## A target surface energy among films with (11-20) faces

This part of the data set looks for a crystal among 9 films with (11-20) faces whose surface energy is 2.173 J/m², to within 0.070 J/m². Candidates are calculated one after the other with MACE-MPA-0 in MACE 0.3.16. Values of the mean nearest-neighbour distance for all candidates, taken from earlier calculations, appear in the following table.

```json
[
  {"candidate": "ZrTi2NbN4(11-20)", "crystal structure": "R3m", "film": "7.7 Å", "mean nearest-neighbour distance (Å)": 2.0816},
  {"candidate": "CdZnS2(11-20)", "crystal structure": "R3m", "film": "6.0 Å", "mean nearest-neighbour distance (Å)": 2.3668},
  {"candidate": "In5Sb3AsP(11-20)", "crystal structure": "R3m", "film": "6.7 Å", "mean nearest-neighbour distance (Å)": 2.6884},
  {"candidate": "NiS(11-20)", "crystal structure": "R3m", "film": "9.4 Å", "mean nearest-neighbour distance (Å)": 2.1763},
  {"candidate": "Co3Ge2(11-20)", "crystal structure": "P-6m2", "film": "3.9 Å", "mean nearest-neighbour distance (Å)": 2.4016},
  {"candidate": "Al3Ga2SbAs4(11-20)", "crystal structure": "R3m", "film": "4.1 Å", "mean nearest-neighbour distance (Å)": 2.4625},
  {"candidate": "WN(11-20)", "crystal structure": "WC type", "film": "10.0 Å", "mean nearest-neighbour distance (Å)": 2.1112},
  {"candidate": "TiNiSi4(11-20)", "crystal structure": "R-3m", "film": "5.5 Å", "mean nearest-neighbour distance (Å)": 2.3304},
  {"candidate": "Al4BiSbAs2(11-20)", "crystal structure": "R3m", "film": "8.5 Å", "mean nearest-neighbour distance (Å)": 2.5242}
]
```

In earlier results for films with (11-20) faces, a lower surface energy mostly appears together with a larger mean nearest-neighbour distance, and the search used this relation to decide which candidates to calculate. The search begins with Co3Ge2(11-20), and the calculation gives 1.240 J/m². The value falls short, so NiS(11-20) is calculated next, as its mean nearest-neighbour distance of 2.1763 Å is smaller. This gives 0.500 J/m². The result for NiS(11-20) moved away from the target, against the rule of thumb, which shows that the mean nearest-neighbour distance is not all that matters. The search continues from here. To bring the value up, the search turns to ZrTi2NbN4(11-20), which has a smaller mean nearest-neighbour distance of 2.0816 Å. Its result is 2.168 J/m². With this the search ended, since this crystal meets the target of 2.173 J/m², after three runs in total.